## Crystals of space group R-3m screened for a target mean nearest-neighbour distance

Which of 15 crystals of space group R-3m has a mean nearest-neighbour distance of 2.7490 Å, to within 0.0300 Å? Candidates are calculated one after another with rev-vdW-DF2 in VASP. The following table lists the candidates together with their mean atomic mass, which is already known.

```
candidate,mean atomic mass (u)
GeSb2Te2S2,90.78
AlSiS,29.04
Sb2Te2Se,115.54
Sc2GeTe4,96.13
Pb2SeS,131.36
AlPbTe,120.59
Bi2Sb2O3,101.35
YCl,62.18
AlSiTe,60.89
Zr2Ti2C3N,41.03
AlSiSe,44.68
CdPtCl6,65.02
AuO2,76.32
GePbI2F2,95.27
ZnTe,96.49
```

For crystals of space group R-3m, previous results show a tendency for the mean nearest-neighbour distance to be larger where the mean atomic mass is higher. This is used to guide the search. Bi2Sb2O3 is taken as the starting candidate, and its mean nearest-neighbour distance is found to be 2.5281 Å. With the value too low, AlPbTe is chosen next for its higher mean atomic mass of 120.59 u. The calculation returns 2.7389 Å. With this result inside the tolerance, the crystal sought has been found after two runs.